Using PET-MAD-S 1.6 in UPET, we calculate the transverse strain of Pt2SiGe (Pmc2_1) at several settings of the strain along [100] under uniaxial stress, looking for the one that gives 0.4 % within 0.1 %. Runs are available at -1.6, -0.8, +0.8 and +1.6 % and at no other settings.

Our starting point is +1.6 %, which gives −0.6 %. Our current value is too low. Because a crystal that is stretched in one direction usually shrinks across it, the next run uses −0.8 %, and the result is 0.4 %. That is within the tolerance, and no further runs are needed.